Find the thickness of a hydrogen-capped film with (111) faces that brings the band gap of Si (diamond) to 1.445 eV within 0.030 eV. Calculations use PBE in GPAW. Calculations can only be run at the following settings: 6.3, 9.4, 12.5 and 15.7 Å.

Run 1 at 12.5 Å: 1.007 eV. This is too low, and one run does not show which way to go, so a second run is made at 9.4 Å. It gives 1.145 eV. Not far enough yet. Going on to 6.3 Å gives 1.435 eV. That lies within the tolerance, and the search is complete after three runs.